The minimum optical phonon frequency of 15 crystals that contain phosphorus is computed candidate by candidate at the PET-OMAD-S level in UPET until a value of 49.22 cm⁻¹ within 4.00 cm⁻¹ is obtained. For each candidate, the bulk modulus obtained in earlier calculations is summarised in the table below.

<table>
<tr><th>candidate</th><th>bulk modulus (GPa)</th></tr>
<tr><td>B5Sb2P3 (R3m)</td><td>134.46</td></tr>
<tr><td>AlGa4P4N (R3m)</td><td>90.77</td></tr>
<tr><td>ZnSnAsP (Cc)</td><td>63.84</td></tr>
<tr><td>Al3InP4 (P-43m)</td><td>78.42</td></tr>
<tr><td>Al2Ga2PN3 (Pm)</td><td>143.18</td></tr>
<tr><td>Al2Ga2InP5 (Imm2)</td><td>76.86</td></tr>
<tr><td>Mg2PbPBr3 (P4/mmm)</td><td>42.67</td></tr>
<tr><td>In6As5P (P3m1)</td><td>55.11</td></tr>
<tr><td>In4SbAs2P (Pmm2)</td><td>51.85</td></tr>
<tr><td>B3PN2 (Imm2)</td><td>264.41</td></tr>
<tr><td>Ba2Hf2P3Cl3 (P-6m2)</td><td>32.27</td></tr>
<tr><td>Lu3ZrP4 (Pm-3m)</td><td>87.77</td></tr>
<tr><td>BaGaCuP2 (I-4m2)</td><td>61.28</td></tr>
<tr><td>Ga2BiP (I-42d)</td><td>54.96</td></tr>
<tr><td>Mg2GeSnP4 (I-4)</td><td>62.41</td></tr>
</table>

The choice of candidates is guided by earlier results for crystals that contain phosphorus, in which those with a higher bulk modulus mostly show a higher minimum optical phonon frequency. AlGa4P4N is calculated first and gives 56.09 cm⁻¹. As the result is too high, Lu3ZrP4 is calculated next, its bulk modulus of 87.77 GPa being lower. It yields 48.51 cm⁻¹. This result is within the tolerance, so this crystal was identified as the one sought.